## Search among crystals of three elements for a wanted mean nearest-neighbour distance

This search went through 11 crystals of three elements to find one with a mean nearest-neighbour distance of 2.3293 Å, within 0.0400 Å, with the mean nearest-neighbour distance obtained for each candidate in turn from RPBE calculations in VASP 6.6.1. The known mean atomic mass of each candidate is given below.

| candidate | mean atomic mass (u) |
|---|---|
| Al3As2P (I-4m2) | 43.63 |
| Ga3InAs4 (P-43m) | 77.96 |
| HfNb3N4 (Pm-3m) | 64.15 |
| Si2GeN4 (I-42d) | 26.40 |
| HfWO4 (Cmmm) | 71.05 |
| BaMg2As2 (P-3m1) | 67.16 |
| ZnSiN2 (R3m) | 30.37 |
| LaZnAg (P-6m2) | 104.05 |
| Ta3MoC2 (P3m1) | 110.47 |
| TiWO4 (Cmmm) | 49.28 |
| GaInSb2 (P3m1) | 107.02 |

We used a trend seen in earlier results for crystals of three elements: a higher mean atomic mass mostly went with a larger mean nearest-neighbour distance. First, TiWO4 was calculated, giving a mean nearest-neighbour distance of 2.0056 Å. The value fell short of the target, so the search turned to a crystal with a higher mean atomic mass, HfWO4 at 71.05 u. The result was 2.0569 Å. With the result too low, we chose LaZnAg, whose mean atomic mass of 104.05 u was higher. Its calculation gave 2.9645 Å. A linear estimate based on the last two results gave a mean atomic mass of about 80.95 u. Ga3InAs4, with 77.96 u, came nearest of the candidates left and gave 2.5520 Å. The search was closed after four runs without a result. Judging by the computed values and the rule used to choose candidates, the wanted mean atomic mass lay between 71.05 u and 77.96 u. None of the untried candidates had a mean atomic mass in that interval. Ga3InAs4's value of 2.5520 Å was the closest one reached.